For MgTe (zinc blende), the question is which share of Te replaced by Se gives a density of 3.12 g/cm³, to within 0.02 g/cm³. It is answered with PBE calculations in SIESTA. The choice of setting is confined to 0, 25, 50, 75 and 100 %.

The first run, at 25 %, gives 3.52 g/cm³. This is too high, and one run does not show which way to move, so a second run is made at 75 %. It gives 3.27 g/cm³. Not yet far enough, so the search continues to 100 %, which gives 3.12 g/cm³. The result is close enough to the target, and no further runs are needed.